Using UPET 0.3.1 with PET-MAD-S 1.6, runs at several values of the strain along [001] under uniaxial stress are made until the density of BaSrHfTiO6 (Cm) is within 0.007 g/cm³ of 6.909 g/cm³. Runs are available only at the following settings: -2, -1, 0, +1 and +2 %.

The first calculation is done at +2 % and comes out at 6.793 g/cm³. At this point the value is too low. We know that stretching a crystal usually lowers its density. Following that, the next choice is +1 %, and the result is 6.828 g/cm³. Drawing a straight line through the last two results puts the target near −1.3 %. The closest setting on offer is −1 %, and it gives 6.895 g/cm³. Going the same way a bit further, the run at −2 % gives 6.928 g/cm³. No setting meets the tolerance. The target of 6.909 g/cm³ lies between the results for −2 % and −1 %, but neither is close enough. The closest is −1 %, with 6.895 g/cm³. A straight line between the two results reaches 6.909 g/cm³ at about −1.4 %.